**A crystal with a set band gap, chosen from crystals that contain hafnium**

The task is to find, among 12 crystals that contain hafnium, a crystal whose band gap lies within 0.050 eV of 0.227 eV. Candidates are calculated one after the other with r2SCAN+D3(BJ) in VASP.

Values of the formation energy for all candidates come from earlier calculations and are shown here.

| candidate | structure | formation energy (eV/atom) |
|---|---|---|
| HfWTe2Se2 | P-6m2 | −0.551 |
| Hf2TeSeS2 | Pm | −1.570 |
| Hf2Sn2SeS7 | P3m1 | −1.213 |
| Hf2NbTe6 | P-31c | −0.789 |
| ZrHf2S6 | P-3m1 | −1.885 |
| Hf2Sn2Te3Se2S3 | Pm | −0.846 |
| HfSnTe3S | Pm | −0.716 |
| HfSnSeS3 | C2/m | −1.127 |
| ZrHfMo2S8 | Pm | −1.264 |
| HfSnCl8 | P2 | −1.648 |
| HfPt3Se5S3 | Pm | −0.745 |
| Zr4HfPtS12 | C2/m | −1.592 |

Since earlier results for crystals that contain hafnium show that those with a higher formation energy mostly have a smaller band gap, the formation energy of each candidate offered a guide to where its band gap would lie.

1. Zr4HfPtS12 is calculated first. Its band gap is 1.208 eV.
2. This is too high, so a crystal with a higher formation energy is next: HfSnSeS3, whose formation energy is −1.127 eV/atom. It gives 0.193 eV.

The search ends here, as this crystal is the one that was looked for.